Screening crystals of space group R-3m that contain antimony for a target volume per atom

Which of 12 crystals of space group R-3m that contain antimony has a volume per atom of 17.27 Å³, within 0.60 Å³? We calculate the volume per atom one candidate at a time with LDA in SIESTA.

The candidates and their known mean atomic mass are as follows.

```
candidate    mean atomic mass (u)
InAlSb2                     96.33
AgSbSe2                     96.89
SnSb2Te4                   124.66
Pb4Sb2Te2S5                114.45
BiSbTe3                    142.71
PbSb2Te4                   137.30
V3Sb2                       79.27
V3BiSb                      96.71
GaAlSb2                     85.06
LiSbTe2                     95.97
GeSb2Se4                    90.29
NaSbN2                      43.19
```

For crystals of space group R-3m that contain antimony, earlier results suggest that the volume per atom is mostly larger where the mean atomic mass is higher, and the search follows this trend.

The first result, for BiSbTe3, is 32.27 Å³. The result is above the target. Next is V3Sb2, with a lower mean atomic mass of 79.27 u, giving 17.04 Å³. This crystal fits the search, and no further candidates need to be checked.